# The lattice parameter b of TaNbN2 (Pm) as a function of share of N replaced by C

At what share of N replaced by C does the lattice parameter b of TaNbN2 (Pm) reach 2.9833 Å within 0.0030 Å? Runs with MACE-MPA-0 in MACE settle this. Calculations are available only at 0, 16.7, 66.7, 83.3 and 100 %, so the answer must be chosen from these settings.

Starting at 66.7 % gives 2.9899 Å. The value is above the target. As a single point gives no direction, the next run is at 100 %, which yields 3.0355 Å. Because the value moved the wrong way, the direction is reversed and 0 % is tried, giving 2.9737 Å. From a linear estimate based on the last two runs, the target should lie near 16 %. The run at 16.7 %, the nearest available setting, gives 2.9816 Å. The target of 2.9833 Å is thereby reached within the tolerance, after four runs in total.